I wanted to find the biaxial strain in the (001) plane at which Si3GeO8 (C2/m) had a volume per atom of 8.04 Å³, to within 0.01 Å³, and ran PBEsol calculations in Quantum ESPRESSO 7.5 to find it. The calculations could only be run at -2.4, -1.6, -0.8 and 0 %.

The starting point was 0 %, and the run there gave 8.24 Å³. Since stretching a crystal usually gives it more volume and the current value was too high, the next run went to -1.6 %. That run gave 8.10 Å³.

Drawing a straight line through the last two results put the target at roughly -2.29 %, so I ran the closest available setting, -2.4 %. It gave 8.04 Å³. The result was within the tolerance, which ended the search after three runs.